Tuning the minimum direct gap of CaMgO2 (R-3m) by varying the biaxial strain in the (11-20) plane

Using PBEsol in ABINIT, we searched for the biaxial strain in the (11-20) plane at which CaMgO2 (R-3m) has a minimum direct gap of 4.42 eV, within 0.02 eV. Only -2, -1, 0, +1 and +2 % are available as settings for the runs.

The first run, at 0 %, gives 4.34 eV. Too low. The next run, at -1 %, shows which way to go: it gives 4.43 eV. This meets the target within the tolerance. The search required two runs. By interpolation, the value would be exactly 4.42 eV at about -0.89 %.